The question was at which biaxial strain in its plane the film height of GeSn2Se6 (single layer) reaches 3.07 Å, to within 0.01 Å. I've tried to answer it with PET-OMat-S calculations in UPET. The set-up only allows runs at 0, +1.5, +3 and +6 %, so I can't check any intermediate values.

A first calculation at 0 % came out at 3.14 Å. The first run used a setting at one end of the range, and its result was too high. That leaves only the settings on one side, so I tried +3 % next, which gave 3.07 Å. That falls within the tolerance, so no further runs were needed.